Matching a set volume per atom among crystals of four elements

The task is to find, among 8 crystals of four elements, one whose volume per atom is 27.331 Å³ within 0.600 Å³. Calculations use HSE06+D3 in VASP, one crystal at a time. The candidates and their known mean atomic masses:

| candidate | mean atomic mass (u) |
|---|---|
| SbAs3Te4Se2 (Pm) | 101 |
| H2C4NO (P2_1/c) | 10 |
| Bi6Te3Se4S2 (C2/m) | 134 |
| Hf2Sn2SeS7 (P3m1) | 75 |
| H4SeCN2 (Pmc2_1) | 15 |
| H2SeC4N (P2_1/c) | 18 |
| SnH9C3Cl (P2_1/m) | 14 |
| H4SeCN2 (Pnma) | 15 |

Among crystals of four elements, a higher mean atomic mass has mostly gone with a larger volume per atom in earlier results, and the choice follows this.

The first candidate is H2SeC4N. Its volume per atom comes out at 12.890 Å³.

Too low. Next comes SbAs3Te4Se2, with a higher mean atomic mass of 101 u, giving 27.173 Å³.

That matches the target of 27.331 Å³, so this is the crystal sought. The search ends after two runs.